Question: at what pressure does the density of CO2 (rutile) reach 2.124 g/cm³, within 0.030 g/cm³? I answered this with rev-vdW-DF2 calculations in Quantum ESPRESSO. There are no runs outside 0, 2, 4 and 8 GPa, so intermediate settings cannot be checked.

A first run at 0 GPa yields 1.681 g/cm³. The value so far is too low. Since pressure raises the density, the next setting to try is 2 GPa, which gives 1.956 g/cm³. Fitting a line through the last two results puts the target near 3.2 GPa. I ran the nearest setting, 4 GPa: 2.118 g/cm³. That is within the tolerance of the target, so the search stops here after three runs.